## Which pressure gives TaPtIrW (Pmm2) the wanted lattice parameter c

The aim was to find the pressure at which the lattice parameter c of TaPtIrW (Pmm2) reached 4.816 Å, within 0.003 Å. Calculations with PBEsol in VASP 6.6.1 were used. Runs were possible only at 0, 4, 8 and 12 GPa.

A first calculation at 4 GPa returned 4.853 Å. The last value came out too high. As pressure usually shortens the lattice parameters, the appropriate side was clear, and 8 GPa produced 4.834 Å. A linear estimate from the last two runs put the target near 11.8 GPa. The run at 12 GPa, the closest setting available, gave 4.815 Å. The result fell inside the tolerance, so no further runs were made. The search took three runs.